Calculations with r2SCAN in VASP are used to determine the biaxial strain in the (0001) plane at which In2CuSnO6 (P-6m2) reaches a density of 6.752 g/cm³, allowing a deviation of 0.006 g/cm³. Calculations are available only at -1, -0.5, 0, +0.5 and +1 %, so the answer can be given only in terms of these settings.

A first calculation at 0 % gives a value of 6.719 g/cm³.

The value obtained so far is too low, and since stretching a crystal usually lowers its density, the next run was placed at -0.5 %, which gave 6.751 g/cm³.

The result is thus within the tolerance, which concludes the search after two runs.